Finding the strain along [001] under uniaxial stress at which CoIrSiGe (P2_1) reaches a given volume per atom

Using PBEsol in VASP, we search for the strain along [001] under uniaxial stress at which the volume per atom of CoIrSiGe (P2_1) lies within 0.006 Å³ of 12.689 Å³. We are restricted to the settings -2, -1, 0, +1 and +2 %, and no other runs can be performed.

At 0 %, the starting point, the result is 12.716 Å³. So far the value is too high. Since stretching a crystal usually gives it more volume, the next setting should lie on the side that corrects this, and we therefore try −2 %, which gives 12.658 Å³.

The straight line through the two latest runs meets the target at about −0.9 %. Taking the nearest available setting, −1 %, we find 12.686 Å³. This is within the tolerance of the target, so the search ends here.